Finding the pressure at which Ti3WO8 (P2/m) reaches a target density

Calculations with PBEsol in Quantum ESPRESSO determine at which pressure the density of Ti3WO8 (P2/m) reaches 6.09 g/cm³ within 0.01 g/cm³. Runs exist for 0, 2.5, 5 and 7.5 GPa and for no other setting.

Starting at 0 GPa, the result is 5.97 g/cm³.

Because pressure raises the density, a value that is too low calls for 5 GPa. This gives 6.09 g/cm³. This is within tolerance of the target, and the search ends.